## Finding a crystal with a chosen mean nearest-neighbour distance among crystals that contain tellurium

Among 14 crystals that contain tellurium, which one reaches a mean nearest-neighbour distance of 2.5038 Å, within 0.0300 Å? We calculate the mean nearest-neighbour distance with PBE in GPAW, candidate by candidate.

The mean atomic mass is available for all candidates:

| candidate | structure | mean atomic mass (u) |
|---|---|---|
| CoPb2TeO6 | Fm-3m | 69.69 |
| Pd2TeSe | P-6m2 | 104.85 |
| SrPb3Te4 | Pm-3m | 152.45 |
| Cd3Te2Se | P-3m1 | 111.90 |
| Li2Al2TeSe3 | C2 | 54.04 |
| MgCdHg2Te4 | Pmm2 | 131.04 |
| Mg6TeS5 | P3m1 | 36.14 |
| Cd2TeSe | P4/mmm | 107.85 |
| CdPbTeS | R3m | 119.82 |
| MgCr4Te8 | R-3m | 96.39 |
| Al5AgTe8 | F-43m | 90.26 |
| Ba2Sr2TeSe3 | P4/mmm | 101.80 |
| MgZnAl4Te8 | F-43m | 87.03 |
| CdPbTeS | Pmmn | 119.82 |

Among crystals that contain tellurium, a higher mean atomic mass mostly goes with a larger mean nearest-neighbour distance. Earlier results show this. It guides which candidate to try next.

The first candidate is CdPbTeS (Pmmn). Its mean nearest-neighbour distance comes out as 2.8885 Å. We are above the target. We pick a crystal with a lower mean atomic mass. That is MgZnAl4Te8, with 87.03 u, and it gives 2.7608 Å. Too high. The next choice is Li2Al2TeSe3, whose mean atomic mass is lower, at 54.04 u. Its result is 2.4873 Å. So Li2Al2TeSe3 is the answer: it gives 2.4873 Å. The search used three runs.